## Search for a density target among crystals that contain selenium

Target: density = 5.548 g/cm³ ± 0.100 g/cm³. Candidates: 13 crystals that contain selenium. Method: r2SCAN in the unnamed code, one candidate per run.

The mean atomic mass of each candidate, known beforehand, is given in the table.

| candidate | mean atomic mass (u) |
|---|---|
| MgSeO4 (Cmcm) | 27.88 |
| Mg2SiGeSe6 (R3) | 62.32 |
| ZrZnCu2Se4 (I-42m) | 74.95 |
| Cd5Te2SeS2 (R3m) | 96.03 |
| MgCu2SiSe2S2 (Fmm2) | 50.19 |
| GaCd2AgSeS3 (Cm) | 72.20 |
| Cd2Hg2Te3Se (R3m) | 135.97 |
| BeCu2SiSeS3 (Cm) | 42.42 |
| Ru2AsSe (Pmm2) | 89.01 |
| Mg2CdSe3 (Cc) | 66.32 |
| Cd6TeSe5 (P3m1) | 99.74 |
| Ge3Se5O (P1) | 69.86 |
| ZnInCuSe3 (Cm) | 80.11 |

The choice is guided by earlier results for crystals that contain selenium, in which a higher mean atomic mass was mostly accompanied by a higher density.

Calculation begins with ZrZnCu2Se4, which gives 5.391 g/cm³.

The value is below the target, which calls for a higher mean atomic mass. Ru2AsSe, at 89.01 u, gives 8.904 g/cm³.

Too high. Next: ZnInCuSe3, with a lower mean atomic mass (80.11 u). Result: 5.554 g/cm³.

The tolerance is met, and this crystal is the one looked for. The search took three runs.